### Screening crystals that contain tellurium for a crystal with a given minimum direct gap

Which of 12 crystals that contain tellurium has a minimum direct gap of 2.9 eV, within 0.1 eV? We calculate the minimum direct gap one candidate at a time with PBE in GPAW. These calculations start from structures that had already been relaxed with PBEsol. The mean atomic masses of all candidates are available beforehand and listed here:

```
candidate	structure	mean atomic mass (u)
Zn3Cd4Te6Se	Cm	106
Mg2Zn4Te3S3	P3m1	66
TeO2	P2_12_12_1	53
Sr2PtTeO6	C2/m	59
GePb2Te2S	P3m1	129
ZnCd2Te2Se	P3m1	104
Sb2As2Te3S3	Cm	87
Mg3Te2Se	P3m1	68
Sn2Pb3Te4Se	Cm	145
ZnCdHgTe3	Imm2	127
Cd3TeSeS	Imm2	96
Cd3TeSe2	Cmc2_1	104
```

The choice is guided by earlier results for crystals that contain tellurium, where a higher mean atomic mass mostly went along with a smaller minimum direct gap. The first candidate is Sn2Pb3Te4Se, with a minimum direct gap of 0.2 eV. That's too low, so next is a crystal with a lower mean atomic mass: TeO2, at 53 u. It gives 2.9 eV. This is the crystal we were looking for, so the search ends here.